This section seeks the biaxial strain in the (11-20) plane for which GaSe (P-6m2) attains a mean nearest-neighbour distance of 2.4458 Å, allowing a deviation of 0.0010 Å. The mean nearest-neighbour distance is calculated with HSE06+D3 using VASP. Runs were possible at -2, -1, 0, +1 and +2 % only, and the discussion below is confined to these settings.

The first calculation, at 0 %, gives 2.4538 Å.
At -1 %, the calculation gives 2.4465 Å. This setting was selected because the preceding value was too high and because stretching a crystal usually moves its atoms apart.
The deviation from the target is within the tolerance. The search is accordingly complete after two runs.